The question is at which pressure the effective hole mass of ZnPbSe2 (P3m1) reaches 0.466 mₑ, within 0.004 mₑ. Calculations with PBE in VASP answer it. Runs could be performed at 0, 1, 2 and 4 GPa and at no other settings.

At 2 GPa, the first run yields 0.444 mₑ. This is too low, and a single run does not show which way to go, so a second run is made at 1 GPa. It gives 0.465 mₑ. This lies within the tolerance, and the search ends after two runs.